We look for the pressure at which Au (fcc) has a product of resistivity and mean free path of 7.954 ×10⁻¹⁶ Ω m², within 0.020 ×10⁻¹⁶ Ω m², using r2SCAN in VASP 6.6.1. The structures used here come from an earlier relaxation with PBEsol. Only the settings 0, 4, 8, 12 and 16 GPa are available for runs.

Our first run is at 0 GPa. It yields 8.337 ×10⁻¹⁶ Ω m². Since the first run already used a setting at the edge of the range and gave too high a value, only one direction is left. The run with 4 GPa gives 8.221 ×10⁻¹⁶ Ω m². A straight line through the two latest results hits the target at about 13.2 GPa. The closest setting is 12 GPa, with a result of 8.042 ×10⁻¹⁶ Ω m². A linear estimate from the last two runs puts the target near 15.9 GPa. We run at 16 GPa, the closest setting available, and get 7.963 ×10⁻¹⁶ Ω m². This meets the target of 7.954 ×10⁻¹⁶ Ω m² within the tolerance, so no further runs are needed. In total the search took four runs.

Here is the full list of runs, kept in the order in which they were made.

| pressure (GPa) | resistivity × mean free path (×10⁻¹⁶ Ω m²) |
|---|---|
| 0 | 8.337 |
| 4 | 8.221 |
| 12 | 8.042 |
| 16 | 7.963 |